Calculations with PBE in VASP are used to determine the thickness of a film with (10-10) faces at which Ta2C (CdI2 type) has a surface energy of 3.491 J/m², to within 0.006 J/m². It should be kept in mind that the calculations were restricted to 5.4, 8.1, 10.8 and 13.5 Å.

We begin at 8.1 Å, where the calculation yields 3.583 J/m².

Being above the target, this result calls for a second run to fix the direction. At 5.4 Å, the value is 3.494 J/m².

This meets the target of 3.491 J/m² within the tolerance, which concludes the search after two runs.